The goal is to find, among 11 crystals that contain silicon, one with a volume per atom of 25.743 Å³ ± 0.600 Å³. Each candidate is calculated with PET-MAD-S 1.6 in UPET 0.3.1. Known values of the mean atomic mass for the candidates:

| candidate | mean atomic mass (u) |
|---|---|
| Si3Sn2 (Cm) | 64 |
| Si6Ge5C (P31m) | 45 |
| SiGe2Pb (P-4m2) | 95 |
| SiO2 (fluorite) | 20 |
| SnSiO4 (Pmma) | 35 |
| Si3Ge4Sn (R3m) | 62 |
| HfMoSiN (R3m) | 79 |
| TaSiGe2 (P3m1) | 89 |
| Si7Ge9 (Cm) | 53 |
| Si3Ge5Sn2 (C2) | 68 |
| MgSiO3 (C2/c) | 20 |

Among crystals that contain silicon, a higher mean atomic mass has mostly gone with a larger volume per atom in earlier results. The search uses this to pick candidates. The first candidate is TaSiGe2, with a volume per atom of 22.619 Å³. Since the value is too low, we choose SiGe2Pb, whose mean atomic mass is higher at 95 u. The result is 26.269 Å³. This crystal meets the target of 25.743 Å³ within tolerance, so the search stops.